**Finding the strain along [0001] under uniaxial stress at which VMnC2 (P-6m2) reaches a target volume per atom**

Which strain along [0001] under uniaxial stress gives VMnC2 (P-6m2) a volume per atom of 7.96 Å³? We accept results within 0.01 Å³. The calculations use GPAW 26.7.0 with LDA. Only a fixed set of settings can be used. These are -3, -2, -1 and 0 %.

We start at 0 %. The result is 8.07 Å³. From physics we know that stretching a crystal usually gives it more volume. The current value is too high, so we move to -1 %. The result is 8.03 Å³. The linear estimate from the last two runs is about -2.7 %. The closest setting we can use is -3 %. There the result is 7.96 Å³. We have reached the target. The setting is -3 %, and the value is 7.96 Å³.